# Adjusting thickness of a film with (11-20) faces to reach a target minimum direct gap in Cs2O (R-3m)

The task is to find the thickness of a film with (11-20) faces that brings the minimum direct gap of Cs2O (R-3m) to 1.67 eV within 0.01 eV. To this end, calculations were performed with HSEsol in the unnamed code. The structures used here were relaxed beforehand with r2SCAN. The available settings are limited to 4.1, 6.2, 8.2 and 10.3 Å, and calculations at intermediate values are not possible.

The initial run was made at 6.2 Å and produced 1.73 eV. To determine the direction of change, given that the value is too high, a second run was made at 8.2 Å. It produced 1.74 eV.

The last step went in the wrong direction, so the next run was made on the other side, at 4.1 Å. It gave 1.67 eV. The search is therefore complete, having required three runs in total.